## Longitudinal speed of sound of CdTe (zinc blende) as a function of biaxial strain in the (001) plane

We look for the biaxial strain in the (001) plane at which CdTe (zinc blende) has a longitudinal speed of sound of 3.25 km/s, within 0.01 km/s. The runs use PBEsol in Quantum ESPRESSO. Only the following settings are available for calculation: -2, -1, 0, +1 and +2 %.

The search begins at 0 %, where the value is 3.21 km/s. The value is too low, and the direction is not yet known. A second run at +1 % gives 3.19 km/s. Fitting a straight line to the last two runs gives roughly -2.0 %. The closest setting is -2 %, where the value is 3.25 km/s. This meets the target 3.25 km/s within the tolerance. The search ends, having taken three runs.